Screening crystals of three elements by Young's modulus

Among 10 crystals of three elements, one with a Young's modulus of 168.7 GPa, within 9.0 GPa, is wanted. The calculations are done with PBEsol in VASP 6.6.1, candidate by candidate. Earlier calculations give the mean nearest-neighbour distance for every candidate, as shown in the following table.

| candidate | mean nearest-neighbour distance (Å) |
|---|---|
| Si3GeC4 (P3m1) | 1.90 |
| In4SbP3 (I-42m) | 2.58 |
| CdNi3C (Pm-3m) | 2.06 |
| K2PtI4 (P4/mmm) | 2.90 |
| HfSO (P2_13) | 2.22 |
| K2CdCl4 (I4/mmm) | 2.70 |
| Y3Zn2Pd (P4/mmm) | 3.01 |
| Al2InP3 (Imm2) | 2.39 |
| LiZnCu2 (Heusler) | 2.50 |
| MgNbPt2 (P4/mmm) | 2.77 |

Among crystals of three elements, earlier results suggest that the Young's modulus is mostly lower when the mean nearest-neighbour distance is larger. The search makes use of this trend.

We begin with K2CdCl4. Its Young's modulus comes out as 24.1 GPa. The value lies below the target. We therefore choose a crystal with a smaller mean nearest-neighbour distance, namely Al2InP3 (2.39 Å), which gives 104.6 GPa. Too low. The next choice is HfSO, with a smaller mean nearest-neighbour distance of 2.22 Å, and it yields 163.4 GPa. With a result this close to 168.7 GPa, this crystal is the answer, found after three runs.